The aim here is to find which of 13 crystals that contain cadmium has a formation energy of −0.218 eV/atom within 0.050 eV/atom, calculating the formation energy with LDA in VASP 6.6.1 for one candidate at a time. Previous calculations supply the mean nearest-neighbour distance for all candidates, listed in the table that follows.

\begin{tabular}{lrr}
\hline
candidate & structure & mean nearest-neighbour distance (Å) \\
\hline
Cd3BiSbAs2 & P-6m2 & 2.6715 \\
Cd4Te2SeS & Pmm2 & 2.6121 \\
Ga2Cd3SnO8 & Cm & 2.0070 \\
MgCd5As4 & P-42m & 2.6876 \\
RbCd2AsSe & I-4m2 & 2.7054 \\
ZnCdHgSe3 & Imm2 & 2.5237 \\
Zn5CdS2O4 & P3m1 & 2.0277 \\
CdSnS3 & R-3 & 2.5248 \\
ZnCd3Se4 & P-43m & 2.4975 \\
CaCdGe & P-62m & 2.8218 \\
CdHg2Te3 & C222 & 2.7867 \\
MgCdSe2 & P3m1 & 2.5659 \\
ZnCdTe2 & P-4m2 & 2.6560 \\
\hline
\end{tabular}

Among crystals that contain cadmium, a larger mean nearest-neighbour distance has mostly gone along with a higher formation energy in earlier results, which served as a guide in this search.

1. The first candidate is ZnCdTe2, whose formation energy comes out as −0.364 eV/atom.
2. Being too low, the result leads to RbCd2AsSe, a candidate with a larger mean nearest-neighbour distance of 2.7054 Å. Its calculation gives −0.380 eV/atom.
3. That RbCd2AsSe moves the result away from the target shows that the mean nearest-neighbour distance is not the only factor at work, and the search carries on. Since the result lies below the target, the next candidate has a larger mean nearest-neighbour distance. It is CdHg2Te3, at 2.7867 Å, and it gives −0.212 eV/atom.

This is the crystal that was sought, and the search ends here.